A series of HSE03 calculations with VASP 6.6.1 was used to identify the biaxial strain in the (0001) plane at which the band gap of AlN (wurtzite) comes to 5.36 eV, within 0.03 eV. The crystal structures had previously been relaxed with PBEsol. Calculations are available only at the following settings: -0.75, 0, +0.75 and +1.5 %.

At +0.75 %, the calculation gives 5.13 eV. This lies below the target. A second run at -0.75 %, needed to determine the direction of change, yields 5.45 eV.

From a linear estimate based on the last two runs, the target should be reached near -0.33 %. The run at 0 %, the nearest available setting, gives 5.29 eV. Neither -0.75 % nor 0 %, although adjacent and bracketing the target of 5.36 eV, yields a result within the tolerance. The closest is obtained with 0 %, at 5.29 eV. A linear estimate between the two results gives about -0.33 % for the point at which the target would be met.

For reference, all calculations are collected below in the sequence in which they were carried out.

\begin{tabular}{lr}
\hline
strain (\%) & band gap (eV) \\
\hline
0.75 & 5.13 \\
-0.75 & 5.45 \\
0 & 5.29 \\
\hline
\end{tabular}